At which strain along [11-20] under uniaxial stress does the volume per atom of YB2 (P6/mmm) reach 12.06 Å³, within 0.01 Å³? We answer this with PET-MAD-S 1.6 calculations in UPET. The settings available for the runs are -3, -2, -1 and 0 %, and no others.

Run one is at 0 %. It gives 12.24 Å³. So far the result is too high. We know that stretching a crystal usually gives it more volume, so the next run uses -1 %. It gives 12.15 Å³.

The linear estimate from the last two runs puts the target near -2.0 %. We run at -2 %, the closest setting available, and get 12.06 Å³. The value lies within the tolerance of the target, so no further runs are needed.